A target lattice parameter a sought within crystals of space group F-43m

Which of 9 crystals of space group F-43m has a lattice parameter a of 7.7975 Å, to within 0.0700 Å? Candidates are calculated one after another with revPBE in SIESTA 5.4.2.

For all candidates, the mean atomic mass is available in advance, as shown below.

| candidate | mean atomic mass (u) |
|---|---|
| Zn2CdPb | 112.59 |
| TiCo4Mo | 63.26 |
| CsClO4 | 38.73 |
| LaMgAlAu | 96.79 |
| SiGeO4 | 27.45 |
| Mg2CdPb | 92.05 |
| AlNiCu2 | 53.19 |
| GeSnO4 | 42.56 |
| SnSiO4 | 35.13 |

Among crystals of space group F-43m, earlier results indicate that a higher mean atomic mass mostly goes with a smaller lattice parameter a. The choice of candidates follows this trend.

The initial calculation, for Zn2CdPb, returns 7.1536 Å. With the value too low, Mg2CdPb is chosen next for its lower mean atomic mass of 92.05 u. The calculation returns 7.4572 Å. Linear estimation from the two latest results points to a mean atomic mass near 69.03 u. The remaining candidate closest to this is TiCo4Mo (63.26 u), for which the result is 6.6544 Å. For TiCo4Mo the value moved in the wrong direction. This indicates that the mean atomic mass does not fully determine the result, and the search goes on. With the value too low, SiGeO4 is chosen next for its lower mean atomic mass of 27.45 u. The calculation returns 7.8132 Å. This lies within the tolerance around the target of 7.7975 Å, so this crystal is the one sought. The search required four runs.